Task: find the biaxial strain in its plane at which the mean nearest-neighbour distance of MoTeSe (single layer) reaches 2.620 Å, within 0.001 Å. Calculations use PBEsol in GPAW. The search is confined to 0, +1.5, +3 and +4.5 %, since runs are possible at these settings only.

The first run, at 0 %, gives 2.611 Å. Status: the value is too low. It is known that stretching a crystal usually moves its atoms apart. Setting +1.5 % lies on the side this indicates, and its result is 2.620 Å. That meets the target of 2.620 Å within the set tolerance, so no further runs are needed.